The search covers 12 crystals that contain niobium, looking for a formation energy of -0.504 eV/atom within 0.100 eV/atom, and each candidate is calculated individually with PBE in ABINIT 10.8.3.

The mean atomic mass is already known for every candidate and is listed below.

| candidate | structure | mean atomic mass (u) |
|---|---|---|
| TiNb | CsCl type | 70.39 |
| NbAlO4 | Cmmm | 30.65 |
| Hf3Ti4NbSi8 | Pmm2 | 65.28 |
| HfNb3B8 | P6/mmm | 45.31 |
| TiNb3 | Fm-3m | 81.65 |
| NaLiNb2O6 | R3 | 31.17 |
| NbN | rock salt | 53.46 |
| ZrNbPb2O6 | Fm-3m | 69.45 |
| Na2TaNbO6 | R-3 | 41.58 |
| LiNb2HO6 | R3 | 28.98 |
| ZrHf2Ti4NbSi8 | Pmm2 | 59.83 |
| NbN | wurtzite | 53.46 |

Among crystals that contain niobium, earlier results indicate that a higher mean atomic mass usually goes with a higher formation energy. That trend is used to guide the search.

For the first candidate, LiNb2HO6, the calculated formation energy is -2.146 eV/atom. As the result lies below the target, the search continues with NbN (rock salt), where the mean atomic mass is higher at 53.46 u, and obtains -0.985 eV/atom. The last two results, joined by a straight line, suggest a mean atomic mass of about 63.60 u. That makes Hf3Ti4NbSi8 the next choice, with 65.28 u, and it returns -0.458 eV/atom. This is the one we were after, which ends the search after three runs.